**Zr3AlMo2N6 (P3m1): matching a target uniaxial stress by varying the strain along [0001] under uniaxial stress**

We searched for the strain along [0001] under uniaxial stress that gave Zr3AlMo2N6 (P3m1) a uniaxial stress of -8.06 GPa, within 2.00 GPa. The calculations used PBEsol in the unnamed plane-wave code. The available settings were -3, -1.5, +1.5 and +3 %. No others could be used.

The first run was at -3 %. It gave -17.32 GPa. So far the result was too low. It is known that more stretching needs more tensile stress. That pointed to +1.5 % as the next setting. The run gave 8.51 GPa. A straight line through the last two runs reached the target at about -1.4 %. The nearest available setting was -1.5 %. It gave -8.60 GPa. That fell within the tolerance. No further run was needed.